The aim is to find the share of Te replaced by Se at which Li2AlGaTe4 (Pc) has a band gap of 2.09 eV to within 0.03 eV, using PBEsol in VASP. The settings open to us are limited to 0, 37.5, 50, 75 and 100 %.

At 100 % the result is 2.33 eV.

Starting from an extreme setting gave a value above the target. That leaves only the settings on one side, and 75 % comes next, at 2.11 eV. That is within the tolerance of the target, so the search stops here.